**Choosing one of the crystals that contain zirconium by its band gap**

Among 13 crystals that contain zirconium, I searched for the one whose band gap is 5.1 eV, with a tolerance of 0.1 eV. I calculated the band gap for each candidate in turn using WC in GPAW 26.7.0. The table below lists the mean nearest-neighbour distance of each candidate, taken from earlier calculations.

```
candidate,structure,mean nearest-neighbour distance (Å)
Zr3N4,Fd-3m,2.1188
ZrHfN2,P4/mmm,2.2640
ZrCo6Si6,P6/mmm,2.3581
BaZrAl2O6,P4/mmm,2.0006
ZrCo6Si2Ge4,P-6m2,2.4057
ZrCoSb,half-Heusler,2.6093
Ca2ZrHfS6,R3,2.5765
Sr2ZrTiO6,Fm-3m,2.1381
ZrAs,P6_3/mmc,2.6813
ZrInN2,P4/nmm,2.2757
ZrSiO4,P-6m2,1.7074
ZrO2,P4_2/mnm,2.0925
Zr2TiAl,P4/mmm,2.9899
```

I chose the next candidate based on earlier results for crystals that contain zirconium, where a larger mean nearest-neighbour distance usually comes with a smaller band gap. For ZrInN2, the first candidate, I got a band gap of 0.0 eV. Since the result was below the target, I moved to a smaller mean nearest-neighbour distance and tried ZrSiO4 (1.7074 Å), which gave 5.1 eV. This crystal is the one I was looking for, so the search ended there.